To find which of 9 crystals that contain silver has a minimum direct gap of 3.610 eV within 0.100 eV, candidates are calculated one at a time with HSE06@PBE in GPAW 26.7.0. All structures used here had previously been relaxed with PBEsol. For each candidate, the mean atomic mass is already known:

```
candidate    structure  mean atomic mass (u)
Ba2LaAg5S6        C2/m                  81.8
CsRbInAgCl6      F-43m                  65.4
LiAgCl2           R-3m                  46.4
Cs2AgBiIBr5       I4mm                 110.9
Rb2AgPO4        P2_1/m                  46.7
KAgO            I4/mmm                  54.3
Ag2SnBr6         Fm-3m                  90.4
AlAgSe2          I-42d                  73.2
InAg6AuS4          R-3                  90.6
```

Among crystals that contain silver, a higher mean atomic mass has mostly gone with a smaller minimum direct gap in earlier results, and the search uses this as a guide. The search starts with LiAgCl2, whose minimum direct gap comes out as 4.582 eV. The result is above the target. The next candidate, AlAgSe2, has a higher mean atomic mass of 73.2 u and gives 2.201 eV. A straight line through the last two results puts the target at a mean atomic mass of about 57.3 u. Among the crystals left, KAgO comes nearest, at 54.3 u, and gives 3.002 eV. To bring the value up, a crystal with a lower mean atomic mass is chosen: Rb2AgPO4, at 46.7 u. It gives 3.995 eV. The search ended without a match. Judging by the results so far and the rule that guided the search, the wanted crystal should have a mean atomic mass between 46.7 u and 54.3 u, but none of the untried candidates falls in that range. The closest result was that of Rb2AgPO4, at 3.995 eV.